For BiF3 (ReO3 type), the aim is to find the share of F replaced by Cl at which the density comes to 4.2 g/cm³ within 0.1 g/cm³. Calculations with PET-MAD-S 1.6, carried out in UPET 0.3.1, settle the matter. Runs are possible at no settings other than 0, 33.3, 66.7, 83.3 and 100 %, so the question can be answered only to within the spacing of this set.

The search opens with a run at 0 %, which gives 4.7 g/cm³. The search began at an end of the available settings, where the result proved too high. With every remaining option on the opposite side, the natural next step was 33.3 %, and it produced 4.2 g/cm³. That is close enough to 4.2 g/cm³, so no further run is needed.